Aim: find the pressure at which Sr2VInS6 (Pmm2) has a mean nearest-neighbour distance of 2.445 Å, within 0.003 Å, using PET-OMAD-S in UPET. Settings are limited to 0, 2, 4 and 8 GPa.

Starting at 8 GPa gives 2.393 Å.

The value so far is too low. Since pressure usually brings the atoms closer together, the next run uses 4 GPa, which gives 2.415 Å.

A straight line through the two latest runs hits the target at about -1.5 GPa. At 0 GPa, the nearest available setting, the result is 2.447 Å.

With this result inside the tolerance, the search is complete.

The table lists every run from this page in the order it was made.

| pressure (GPa) | mean nearest-neighbour distance (Å) |
|---|---|
| 8 | 2.393 |
| 4 | 2.415 |
| 0 | 2.447 |